### Adjusting biaxial strain in the (001) plane to reach a target density in Ti7IrSi8 (Pm)

The question is at which biaxial strain in the (001) plane the density of Ti7IrSi8 (Pm) reaches 5.49 g/cm³, within 0.01 g/cm³. We answer it with PBEsol calculations in VASP 6.6.1. Only the settings -1, -0.5, 0, +0.5 and +1 % can be used here, so any value in between has to be judged from these runs.

At −0.5 %, the result is 5.47 g/cm³. The current value is too low, and stretching a crystal usually lowers its density. This points to −1 % as the next setting. The run gives 5.49 g/cm³. This is acceptably close to the target of 5.49 g/cm³, so the search is complete.